### Bi2TeO6 (Cmce): effective hole mass as controlled by pressure

The question addressed here is what pressure gives Bi2TeO6 (Cmce) an effective hole mass of 4.121 mₑ, to within 0.070 mₑ. Each step is a calculation with PBEsol, carried out in VASP. The available settings are limited to 0, 3, 6 and 9 GPa.

At 0 GPa, the starting point, the result is 2.646 mₑ. An undershoot at the very first run, which used the outermost setting, leaves a single direction open. Moving one step in that direction, to 6 GPa, gives 3.669 mₑ.

Drawing a straight line through the last two results puts the target near 8.7 GPa. At 9 GPa, the nearest setting available, the value is 4.105 mₑ. As this is close enough to the target of 4.121 mₑ, no further runs were needed.